## Which of the crystals of space group P6_3mc that contain sulfur has the wanted mean nearest-neighbour distance

The question was which of 16 crystals of space group P6_3mc that contain sulfur had a mean nearest-neighbour distance of 2.445 Å, within 0.009 Å. We calculated the mean nearest-neighbour distance one candidate at a time, with Stillinger-Weber in LAMMPS 22 Jul 2025.

Each candidate came with a known mean atomic mass, shown below.

| candidate | mean atomic mass (u) |
|---|---|
| Zn2HgS3 | 71.3 |
| CdS | 72.2 |
| Cd2SeS | 84.0 |
| Cd2HgS3 | 86.9 |
| CdHgS2 | 94.3 |
| Zn2TeS | 72.6 |
| Hg2TeS | 140.2 |
| ZnHgS2 | 82.5 |
| Zn2CdS3 | 56.6 |
| Zn3HgS4 | 65.6 |
| Cd2TeS | 96.1 |
| HgS | 116.3 |
| Zn3SeS2 | 56.5 |
| CdZnS2 | 60.5 |
| Zn2SeS | 60.4 |
| ZnHg3S4 | 99.4 |

The choice followed earlier results for crystals of space group P6_3mc that contain sulfur. In these, the mean nearest-neighbour distance was mostly larger where the mean atomic mass was higher.

First came Cd2SeS. Its mean nearest-neighbour distance was 2.550 Å.

That was too high. So a crystal with a lower mean atomic mass came next: Zn2CdS3, with 56.6 u. It gave 2.364 Å.

Fitting a straight line to the last two results gave a mean atomic mass of about 68.5 u. The next run was on Zn2HgS3, with 71.3 u. The value was 2.366 Å.

The value fell short, so we moved to a higher mean atomic mass. Zn2TeS, at 72.6 u, gave 2.440 Å.

The crystal matched the target. We stopped here.